**Search for a specified volume per atom among crystals of four elements**

Calculations with PBE in VASP are used to search 15 crystals of four elements for a volume per atom of 28.1 Å³, within 0.7 Å³. One candidate is calculated at a time.

The mean atomic masses of the candidates are known beforehand and are tabulated below.

```
candidate      structure  mean atomic mass (u)
InAgTeO             P3m1                 91.57
InCd3As2P          P-6m2                 90.41
CoCu2SnTe4            C2                101.89
RbNdFe4As4        P4/mmm                 75.28
Pr2Cr3Fe12Sn2       R-3m                 70.81
SnBiSbSe4          I-4m2                109.33
LuYBiAs              R3m                136.94
MnCoPdPt            Pmmm                103.84
ZrTi2NbO8            P-1                 33.99
ScFeNiSi3         I4/mmm                 40.62
RbCd3HgAs3          Pmm2                106.01
MgMn5Se3S3          P3m1                 52.67
Y2GaBBi4            P3m1                136.78
Si2GeSnO8           Pmmm                 31.29
YAlIn2N4              Pm                 50.19
```

Among crystals of four elements, a higher mean atomic mass has in earlier results mostly gone with a larger volume per atom. The choice of candidates is guided accordingly. For MgMn5Se3S3, the first candidate, the calculated volume per atom is 24.3 Å³. Since the result falls short of the target, the next candidate should have a higher mean atomic mass. This is Pr2Cr3Fe12Sn2 (70.81 u), which gives 14.9 Å³. Contrary to the rule of thumb, the result for Pr2Cr3Fe12Sn2 is further from the target than before. This shows that the mean atomic mass is not all that matters, and the search goes on. Since the result falls short of the target, the next candidate should have a higher mean atomic mass. This is Y2GaBBi4 (136.78 u), which gives 34.7 Å³. From a straight line through the previous two results, the target should lie at a mean atomic mass of about 114.79 u. The nearest remaining crystal, SnBiSbSe4 at 109.33 u, gives 29.2 Å³. A linear estimate from the last two results places the target near a mean atomic mass of 103.84 u. The closest remaining candidate is MnCoPdPt, at 103.84 u. Its result is 13.9 Å³. To raise the result, the next crystal has a higher mean atomic mass: RbCd3HgAs3, at 106.01 u. Its calculation gives 28.2 Å³. RbCd3HgAs3 meets the target with 28.2 Å³, after six runs.